Calculations with HSE06@PBE in GPAW were made, one candidate at a time, to find which of 11 films with (010) faces reached an ionisation energy of 5.298 eV, within 0.100 eV. Relaxation of the crystal structures had been carried out beforehand with r2SCAN. Before the search, the band gap of every candidate was available from earlier work, and these values were tabulated as follows.

```json
[
  {"candidate": "LiBO2(010)", "crystal structure": "P2_1/c", "film": "8.7 Å", "band gap (eV)": 6.89},
  {"candidate": "ZnBeHgTe3(010)", "crystal structure": "Cm", "film": "4.3 Å", "band gap (eV)": 2.70},
  {"candidate": "LiHC2O2(010)", "crystal structure": "P-1", "film": "14.1 Å", "band gap (eV)": 4.49},
  {"candidate": "AlIn2As2P(010)", "crystal structure": "Imm2", "film": "12.5 Å", "band gap (eV)": 1.67},
  {"candidate": "Au2O3(010)", "crystal structure": "Fdd2", "film": "12.8 Å", "band gap (eV)": 1.28},
  {"candidate": "Si2N2O(010)", "crystal structure": "Cmc2_1", "film": "8.3 Å", "band gap (eV)": 4.50},
  {"candidate": "ZnCdHgTe3(010)", "crystal structure": "Imm2", "film": "4.5 Å", "band gap (eV)": 2.30},
  {"candidate": "Al2GaInSb2P2(010)", "crystal structure": "Cm", "film": "8.3 Å", "band gap (eV)": 1.48},
  {"candidate": "CaF2(010)", "crystal structure": "Pmc2_1", "film": "12.5 Å", "band gap (eV)": 8.02},
  {"candidate": "Al4AsP3(010)", "crystal structure": "Cm", "film": "9.8 Å", "band gap (eV)": 1.69},
  {"candidate": "Si5Sn(010)", "crystal structure": "Imm2", "film": "17.8 Å, H-capped", "band gap (eV)": 1.09}
]
```

Earlier results for films with (010) faces showed that those with a larger band gap mostly had a higher ionisation energy, and this guided the choice of candidates.

Starting with Si2N2O(010), the ionisation energy was found to be 7.446 eV. As the result lay above the target, Si5Sn(010) was taken next for its smaller band gap of 1.09 eV, and it gave 4.544 eV. The last two results, joined by a straight line, pointed to a band gap of about 1.98 eV. The nearest remaining candidate, Al4AsP3(010) with 1.69 eV, gave 6.034 eV. A linear estimate from the last two results put the target near a band gap of 1.39 eV. The closest remaining candidate was Al2GaInSb2P2(010) (1.48 eV), which gave 4.981 eV. To bring the value up, the search moved to a larger band gap: AlIn2As2P(010), with 1.67 eV, gave 5.276 eV. This crystal therefore matched the target of 5.298 eV, and the search was complete after five runs.